For Ga2SeS (single layer), the aim is an electron affinity of 3.81 eV within 0.03 eV, reached by varying the biaxial strain in its plane. The runs use HSE06@PBE in GPAW 26.7.0. All structures had been relaxed with PBE prior to the calculations reported here. Runs can be carried out at 0, +1, +2 and +3 %, and at no other setting.

Starting at 0 %, the calculation returns 3.62 eV. The value from the first run, made at the end of the available range, is too low. The search accordingly moves to the settings that remain on one side, beginning with +2 %, which gives 3.97 eV. A straight line through the last two runs reaches the target at about +1.1 %. The nearest available setting is +1 %, which gives 3.79 eV. The target of 3.81 eV is thereby met within the tolerance, and the search ends after three runs.